Protocol: setting the volume per atom of AlNi (CsCl type) through the pressure

At which pressure does the volume per atom of AlNi (CsCl type) reach 11.79 Å³, within 0.02 Å³? This is answered by calculations with MACE-MPA-0 in MACE 0.3.16. We can perform runs at 0, 1.5, 3 and 6 GPa, but at no other settings.

A first calculation at 0 GPa returns 12.00 Å³. The present result is too high, and pressure lowers the volume per atom. This points to 3 GPa as the next setting. There the value comes out at 11.80 Å³. That is within the tolerance, and no further run is needed.